**Finding the biaxial strain in the (110) plane at which Hf2SiSnO8 (I-4m2) reaches a target band gap**

For Hf2SiSnO8 (I-4m2), we look for the biaxial strain in the (110) plane that gives a band gap of 5.67 eV within 0.02 eV. Each run is a calculation with HSE06@PBE in GPAW. The geometries entering these calculations come from an earlier relaxation with r2SCAN. Calculations can be carried out only at the following settings: -4.5, -3, -1.5 and 0 %.

The run at 0 % serves as a starting point and gives 5.33 eV.

An extreme setting was tried first. Its result falls short of the target, which leaves settings on one side only. Next: -3 %, with 5.66 eV.

This result lies within the tolerance of the target, and the search ends here.